## The formation energy of crystals that contain aluminium and the search for a given value

I searched 14 crystals that contain aluminium for a formation energy of -2.40 eV/atom, allowing 0.10 eV/atom. The calculations were made with PBE in Quantum ESPRESSO 7.5, one candidate after another.

The table below lists the mean atomic mass of each candidate, which was known beforehand:

| candidate | structure | mean atomic mass (u) |
|---|---|---|
| AlGa2SbAs2 | P3m1 | 73 |
| Al3Rh | Cu3Au type | 46 |
| Sr2AlCdBi4 | I-4m2 | 144 |
| YAlO3 | R32 | 33 |
| ZnAl2O4 | R3m | 26 |
| AlGaIn4P6 | Cm | 62 |
| Sc4AlInN6 | Cm | 34 |
| LaYAl2O6 | I-42m | 38 |
| AlGa4Sb2P3 | Cm | 64 |
| ScAlGa2O6 | P-6m2 | 31 |
| YScAlN3 | Cc | 34 |
| ScAlO3 | R-3c | 24 |
| AlGa5Bi6 | Cm | 136 |
| CsAlBr4 | Pnma | 80 |

To choose the next candidate, I relied on earlier results for crystals that contain aluminium: those with a higher mean atomic mass mostly show a higher formation energy.

For YScAlN3, the first candidate, the result was -1.51 eV/atom.

This value is too high. A lower mean atomic mass was called for, so I chose ScAlO3, at 24 u, which gave -3.15 eV/atom.

A linear estimate from the last two results gives a mean atomic mass of about 29 u. The closest remaining candidate is ScAlGa2O6, with 31 u, which gave -2.36 eV/atom.

This is the crystal sought. The search took three runs in total.